### Selection by surface energy among films with (11-20) faces that contain iodine

The surface energy of 10 films with (11-20) faces that contain iodine is calculated one candidate at a time, with PBE in GPAW, until one comes within 0.01 J/m² of 0.25 J/m². The candidates and their mean nearest-neighbour distances, taken from earlier calculations, are as follows.

| candidate | crystal structure | film | mean nearest-neighbour distance (Å) |
|---|---|---|---|
| Ni2AsI(11-20) | P-6m2 | 5.6 Å | 2.3827 |
| CsRbI2(11-20) | R-3m | 10.8 Å | 3.6774 |
| MnCdPI(11-20) | P3m1 | 3.9 Å | 2.5818 |
| LiGaAsI(11-20) | R3m | 12.4 Å | 2.5645 |
| Na3ICl2(11-20) | P-3m1 | 8.5 Å | 2.7931 |
| Li2ICl(11-20) | R-3m | 6.0 Å | 2.5840 |
| Na3I2Cl(11-20) | P-3m1 | 6.6 Å | 2.9847 |
| Tl3ICl2(11-20) | P-6m2 | 6.9 Å | 3.0610 |
| Mg2AsI(11-20) | R3m | 4.4 Å | 2.5833 |
| Cs2IF(11-20) | R-3m | 7.2 Å | 3.1472 |

Among films with (11-20) faces that contain iodine, earlier calculations indicate that those with a larger mean nearest-neighbour distance generally have a lower surface energy, and the selection was made on this basis.

Li2ICl(11-20) is calculated first and gives 0.19 J/m². The value falls short of the target. The next candidate therefore has a smaller mean nearest-neighbour distance: LiGaAsI(11-20), at 2.5645 Å, which gives 0.32 J/m². To lower the result, a candidate with a larger mean nearest-neighbour distance is selected: Mg2AsI(11-20) (2.5833 Å), giving 0.25 J/m². This crystal is therefore the one sought.